A target Debye temperature among crystals that contain silver

There are 12 candidates, all crystals that contain silver. The goal is a Debye temperature of 314.91 K, with a tolerance of 10.00 K. Calculations use MACE-MPA-0 in MACE 0.3.16, one crystal at a time. Each candidate has a volume per atom from earlier calculations. These are listed below.

| candidate | structure | volume per atom (Å³) |
|---|---|---|
| Al5InAg6O12 | P-31m | 12.1 |
| Al2Ni2Cu3Ag3 | Pm | 14.3 |
| Co2CuAg | P4mm | 13.1 |
| AgAu2Pt | P2/m | 17.3 |
| AgMo3 | Cu3Au type | 15.9 |
| TaAg2SbO6 | R-3 | 12.5 |
| Al3Ag | Cu3Au type | 16.7 |
| CuAgIrRu | P3m1 | 14.6 |
| In3Ag3Sb2 | Pmm2 | 26.6 |
| Co2AgSn | Pmm2 | 15.1 |
| TaAg3 | Cu3Au type | 18.2 |
| MgAg6P4 | P-6m2 | 17.7 |

Earlier results cover crystals that contain silver. In these, the Debye temperature is mostly lower where the volume per atom is larger. The search uses this as a guide.

Candidate one is Al5InAg6O12. Result: 467.93 K. That is too high. The next candidate has a larger volume per atom: MgAg6P4, at 17.7 Å³. It gives 120.05 K. A straight line through the last two results points to a volume per atom of roughly 14.6 Å³. Among those left, CuAgIrRu is nearest with 14.6 Å³. Its result is 300.49 K. The linear estimate calls for a volume per atom near 14.4 Å³. The closest remaining candidate is Al2Ni2Cu3Ag3, with 14.3 Å³. The result is 299.71 K. The rule of thumb fails for Al2Ni2Cu3Ag3. The result moved away from the target. The volume per atom is only a partial guide. Since the result falls short of the target, we turn to a smaller volume per atom and take Co2CuAg, with 13.1 Å³, which gives 317.23 K. This is the crystal sought. The search ends after five runs.